The question here is at which number of layers the minimum direct gap of HfSe2 (CdI2 type) reaches 2.255 eV, within 0.004 eV, and calculations with HSE06 in VASP 6.6.1 are used to answer it. The geometries on which these values rest were obtained earlier by relaxation with PBE+D3(BJ). The search is confined to the settings 1, 2, 3 and 4 layers, since these are the only ones at which a run can be made.

At 2 layers, the starting point, the result is 2.200 eV.

This is too low, and since a single run does not show which way to go, a second run is made at 1 layer. It gives 2.252 eV. The result falls within the tolerance of the target, and the search is complete after two runs.